**Ge (diamond): adjusting share of Ge replaced by C to reach a set mean nearest-neighbour distance**

To find the share of Ge replaced by C at which the mean nearest-neighbour distance of Ge (diamond) comes to 1.680 Å within 0.050 Å, we ran GFN1-xTB calculations in tblite 0.8.0. Only the settings 0, 12.5, 50, 75 and 100 % were available for the runs.

At 100 %, the first calculation gave 1.535 Å. After the first run at the end of the range gave too low a value, the only settings left were on one side of it. We ran 50 % next. The result was 2.006 Å. The last two runs, joined by a straight line, pointed to about 85 %. The next run was at 75 %, the nearest available setting, and gave 1.715 Å. This was close enough to 1.680 Å, which ended the search after three runs.